The task: find the strain along [1-100] under uniaxial stress at which ZrTiVN3 (P3m1) has a volume per atom of 9.834 Å³, to within 0.006 Å³. We compute with PET-OMAD-S in UPET. The set of possible settings consists of -1.6, -0.8, 0, +0.8 and +1.6 % and nothing in between.

We begin with 0 %. The result is 9.810 Å³. We know that stretching a crystal usually gives it more volume. With the current value too low, this points to +1.6 %, which yields 9.865 Å³. The last two runs, joined by a straight line, reach the target near +0.70 %. The run at +0.8 %, the nearest setting, returns 9.838 Å³. With this run the target 9.834 Å³ is met within the tolerance. The search is complete after three runs.